### Search among crystals of space group P1 that contain hydrogen for a specified density

Among 14 crystals of space group P1 that contain hydrogen, a crystal with a density of 3.23 g/cm³ ± 0.30 g/cm³ is sought. Candidates are calculated one after another using VASP 6.6.1 at the PBE level. Known values of the mean atomic mass for all candidates are given in the following table.

| candidate | mean atomic mass (u) |
|---|---|
| Na16H | 21.7 |
| BeH2 | 3.7 |
| CuH3 | 16.6 |
| MoH3 | 24.7 |
| SmH3 | 38.3 |
| NaH6 | 4.1 |
| OsH2 | 64.1 |
| TiH5 | 8.8 |
| Be2H3 | 4.2 |
| DyAgH2 | 68.1 |
| W4HS8 | 76.4 |
| ScHBr2 | 51.4 |
| TlH4 | 41.7 |
| SnH2 | 40.2 |

The choice of candidates is guided by earlier results for crystals of space group P1 that contain hydrogen, in which a higher mean atomic mass mostly goes with a higher density. Starting with Be2H3, a value of 0.90 g/cm³ was obtained. Being below the target, the result points to a higher mean atomic mass. For MoH3 (mean atomic mass 24.7 u), the calculation gave 5.98 g/cm³. A straight line through the last two results put the target at a mean atomic mass of about 13.6 u. Of the remaining candidates, CuH3 came nearest (16.6 u) and gave 3.31 g/cm³. The value falls within the tolerance, so the search was stopped at this crystal.